Tuning the density of Zr2SiGe (Pmn2_1) by varying the biaxial strain in the (001) plane

Search over biaxial strain in the (001) plane for Zr2SiGe (Pmn2_1), target density 6.74 g/cm³ within 0.02 g/cm³, using PBEsol in the unnamed plane-wave code. The settings are limited to -3, -2, -1 and 0 %.

At 0 % the result is 6.61 g/cm³.

Value too low. Because stretching a crystal usually lowers its density, the search moves to −2 %. Result: 6.80 g/cm³.

A straight line through the last two runs reaches the target near −1.4 %. The nearest available setting is −1 %, which gives 6.70 g/cm³.

The search ends with no setting in tolerance. The results for the neighbouring settings −2 % and −1 % bracket the target of 6.74 g/cm³. −1 % comes closest, at 6.70 g/cm³. Interpolating linearly between them gives about −1.4 %.

Below is every run from this text, in run order.

| strain (%) | density (g/cm³) |
|---|---|
| 0 | 6.61 |
| −2 | 6.80 |
| −1 | 6.70 |